We look for the strain along [010] under uniaxial stress that gives Bi2S3 (Pnma) a uniaxial stress of 1.260 GPa, to within 0.100 GPa. Each run is a PET-MAD-S 1.6+D3(BJ) calculation in UPET. The choice of settings is fixed. Calculations can be done at -2, -1, +1 and +2 %, and at no other values.

Run one is at -1 %. It yields -0.707 GPa. We know that more stretching needs more tensile stress. The current value is too low. This points to +1 % as the next setting. The result is 0.662 GPa. By a straight line through the last two points, the target lies at about +1.9 %. The run at +2 %, the nearest setting, gives 1.301 GPa. Close enough. The target of 1.260 GPa is reached, and the search ends after three runs.